**Search for the pressure that gives Si4SnC5 (R3m) a target volume per atom**

At which pressure does Si4SnC5 (R3m) have a volume per atom of 10.966 Å³? A deviation of up to 0.030 Å³ is accepted. The search uses PBE calculations run in VASP. Runs are possible only at the following settings: 0, 3, 6, 9 and 12 GPa.

The search starts at 6 GPa. The result is 11.263 Å³. The last result was too high. It follows from physics that pressure lowers the volume per atom. The search accordingly proceeds to 9 GPa. The run gives 11.108 Å³.

A linear estimate from the last two runs gives about 11.7 GPa. The closest setting available is 12 GPa. The run there gives 10.964 Å³. The tolerance is met. The search concludes with three runs in total.